### Films with (001) faces that contain oxygen: looking for a chosen surface energy

Which of 14 films with (001) faces that contain oxygen has a surface energy of 1.15 J/m², within 0.06 J/m²? We calculate the surface energy one candidate at a time with SevenNet-l3i5 in SevenNet. For each candidate, the mean nearest-neighbour distance from earlier calculations is as follows.

```
candidate,crystal structure,film,mean nearest-neighbour distance (Å)
MgHf2O5(001),Cmcm,5.2 Å,1.936
SiGeO4(001),P-42_1m,5.6 Å,1.704
ZrO2(001),P2_1/c,7.8 Å,2.019
Th2CeO6(001),Immm,17.5 Å,2.347
SiO2(001),P4_12_12,12.4 Å,1.605
Mg4ZnO5(001),Immm,15.1 Å,2.087
LuNbO4(001),P2/c,10.5 Å,1.960
Sr2CuO3(001),Immm,12.5 Å,2.151
La2O3(001),P-3m1,6.0 Å,2.431
Ba2PbO4(001),I4/mmm,6.6 Å,2.388
Sr2AgO4(001),I4/mmm,6.2 Å,2.251
CdSnO3(001),C2/m,14.1 Å,2.087
Ba2HfO4(001),I4/mmm,20.3 Å,2.283
Hf2N2O(001),C2/c,4.8 Å,1.992
```

For films with (001) faces that contain oxygen, earlier calculations suggest that the mean nearest-neighbour distance and the surface energy tend to move in opposite directions: a larger mean nearest-neighbour distance mostly means a lower surface energy. That guides which candidate to try.

First up is Hf2N2O(001), with a surface energy of 1.43 J/m².

The result is too high, so the next mean nearest-neighbour distance should be larger. Sr2CuO3(001) has 2.151 Å. It gives 0.59 J/m².

The linear estimate from the last two results is a mean nearest-neighbour distance of about 2.045 Å. We take ZrO2(001), at 2.019 Å the nearest one left, and get 1.12 J/m².

So this is the one, and no further candidates need checking.